In this example we ask at which thickness of a film with (11-20) faces the electron affinity of Zn2SeS (P3m1) reaches 3.90 eV, within 0.04 eV. We answer the question with calculations using PBEsol+D3(BJ) in GPAW 26.7.0. Before these calculations were made, the structures were relaxed with PBE. The available settings are limited to 4, 5.9, 7.9 and 9.9 Å, and the answer must be sought among these.

We begin at 4 Å and obtain 3.08 eV. With the first run at an end of the range and its result too low, the remaining candidates lie on one side. 7.9 Å is run next and gives 3.82 eV.

Since the last step brought us closer without reaching the target, we continue in the same direction to 9.9 Å. The result is 3.91 eV. Since this value is close enough to the target of 3.90 eV, the search is complete. It took three runs.